**Setting the transverse strain of ZnCdTeSe (Pmm2) by varying the strain along [010] under uniaxial stress**

We determine the strain along [010] under uniaxial stress at which ZnCdTeSe (Pmm2) has a transverse strain of -0.44 %. The tolerance is 0.07 %. Calculations use PBEsol as implemented in GPAW. Calculations are available only at -2, -1, +1 and +2 %.

At +1 %, the first calculation yields -0.32 %.

The result to date is too high. The next step follows from the fact that a crystal that is stretched in one direction usually shrinks across it. Setting +2 % gives -0.65 %. The search ends without a setting inside the tolerance. The target, -0.44 %, falls between the results of the neighbours +1 % and +2 %. Of these, +1 % is closer, at -0.32 %. A linear estimate places the target at about +1.4 %.